Which of 13 films with (11-20) faces has an ionisation energy of 9.603 eV, within 0.080 eV? The ionisation energy is calculated with PBE+D3(BJ) in CP2K, one candidate at a time. The geometries were not optimised in these calculations but taken from an earlier relaxation with PBE. The table below lists the candidates together with their band gap, as obtained in earlier calculations.

```json
[
  {"candidate": "GaIn4Sb5(11-20)", "crystal structure": "R3m", "film": "9.3 Å", "band gap (eV)": 0.7},
  {"candidate": "KBrO3(11-20)", "crystal structure": "R3m", "film": "9.1 Å", "band gap (eV)": 4.2},
  {"candidate": "GaInSb2(11-20)", "crystal structure": "R3m", "film": "9.1 Å", "band gap (eV)": 0.6},
  {"candidate": "AlSb(11-20)", "crystal structure": "wurtzite", "film": "8.8 Å", "band gap (eV)": 1.3},
  {"candidate": "ZnCd2S3(11-20)", "crystal structure": "P3m1", "film": "8.1 Å", "band gap (eV)": 1.9},
  {"candidate": "Al3Ga2SbAs4(11-20)", "crystal structure": "R3m", "film": "4.1 Å", "band gap (eV)": 1.7},
  {"candidate": "ZnHgS2(11-20)", "crystal structure": "R3m", "film": "8.1 Å", "band gap (eV)": 1.4},
  {"candidate": "LiAlS2(11-20)", "crystal structure": "R3m", "film": "7.6 Å", "band gap (eV)": 2.6},
  {"candidate": "GaIn2SbAs2(11-20)", "crystal structure": "P3m1", "film": "8.8 Å", "band gap (eV)": 0.8},
  {"candidate": "Al3B3AsN5(11-20)", "crystal structure": "–", "film": "9 Å, As at the surface", "band gap (eV)": 1.5},
  {"candidate": "CsBiF6(11-20)", "crystal structure": "R-3", "film": "8.2 Å", "band gap (eV)": 2.8},
  {"candidate": "ZnCdTeSe(11-20)", "crystal structure": "P3m1", "film": "4.3 Å", "band gap (eV)": 2.5},
  {"candidate": "In4CdAs4S(11-20)", "crystal structure": "R3m", "film": "6.5 Å", "band gap (eV)": 0.7}
]
```

Previous results for films with (11-20) faces reveal that the band gap and the ionisation energy tend to rise together, those with a larger band gap mostly having a higher ionisation energy. This helps to narrow the search. The search starts with GaInSb2(11-20), which gives 4.590 eV. With the value below the target, CsBiF6(11-20) is chosen for its larger band gap of 2.8 eV. Its result is 9.629 eV. The result identifies this crystal as the one sought, which concludes the search.